There are 13 crystals of three elements. We need one with a mean nearest-neighbour distance of 2.34 Å within 0.03 Å. Each candidate is run separately with PET-OMAD-S in UPET.

The search starts from the known mean atomic mass of each crystal, listed here.

| candidate | structure | mean atomic mass (u) |
|---|---|---|
| In6MoO12 | R-3 | 51 |
| CoNi3Si4 | R3 | 43 |
| HfTaC2 | P4/mmm | 96 |
| Ga2InP3 | P6_3mc | 58 |
| GaCu6Sn | Pmm2 | 71 |
| VSiC2 | P6_3mc | 26 |
| Zr5MoN6 | P-6m2 | 53 |
| Cs2BrCl | R-3m | 95 |
| ZnSiN2 | P3m1 | 30 |
| Al3InP4 | P3m1 | 40 |
| Nb2SiC | P-6m2 | 56 |
| Pd4Te5Se3 | R3 | 108 |
| In2AsP | Imma | 84 |

The choice follows a trend seen in earlier results. For crystals of three elements, those with a higher mean atomic mass mostly have a larger mean nearest-neighbour distance. Start: GaCu6Sn, with a mean nearest-neighbour distance of 2.56 Å. Above target. Next candidate: Nb2SiC, whose mean atomic mass is lower at 56 u. Result: 2.35 Å. This is the crystal that was looked for. The search ends after two runs.